Target: a band gap of 6.416 eV within 0.200 eV, among 9 crystals that contain oxygen. Each candidate was calculated individually with r2SCAN using the unnamed plane-wave code.

Earlier calculations give the following values of the mean nearest-neighbour distance for the candidates.

| candidate | mean nearest-neighbour distance (Å) |
|---|---|
| Mg2ZnCdO4 (P3m1) | 1.990 |
| NaIO3 (P6_3) | 1.912 |
| SiO2 (P4_12_12) | 1.612 |
| CeSnO4 (P4/nmm) | 2.264 |
| KIO3 (P6_3) | 1.972 |
| GeO2 (P4_12_12) | 1.745 |
| CO2 (P4_12_12) | 1.368 |
| CeSnO4 (P4/mmm) | 2.254 |
| LiNbO3 (R3c) | 1.913 |

Among crystals that contain oxygen, a larger mean nearest-neighbour distance has mostly gone with a smaller band gap in earlier results, and the selection was made accordingly. The search starts with KIO3, which gives 4.952 eV. To raise the result, a candidate with a smaller mean nearest-neighbour distance was selected: NaIO3, with 1.912 Å. It gives 4.501 eV. Against the rule of thumb, NaIO3 lies further from the target. Other factors than the mean nearest-neighbour distance evidently matter. The search continues. To raise the result, a candidate with a smaller mean nearest-neighbour distance was selected: SiO2, with 1.612 Å. It gives 6.344 eV. This crystal meets the criterion, and the search stops here.